The question addressed here is at which thickness of a hydrogen-capped film with (110) faces the ionisation energy of Sn (diamond) equals 4.70 eV to within 0.02 eV. Calculations with PBE in GPAW 26.7.0 are used to answer it. The available runs are restricted to the settings 4.7, 7, 9.4 and 11.7 Å.

The initial run is made at 9.4 Å and gives 4.60 eV.

The result lies below the target. To establish the direction, a second calculation is carried out at 7 Å, which yields 4.71 eV.

The value is within the tolerance of the target, so the search stops here, after two runs in total.